I looked for the share of Ti replaced by Nb at which the Grüneisen parameter of TiB2 (P6/mmm) hits 1.268 (tolerance 0.020), using PBEsol in Quantum ESPRESSO 7.5. Runs are only available at 0, 33.3, 66.7 and 100 %.

First run at 33.3 %, result 1.362.
That is too high, and one run doesn't tell which way to go, so I tried 0 %: 1.279.
Close enough to 1.268, so that ends the search after two runs.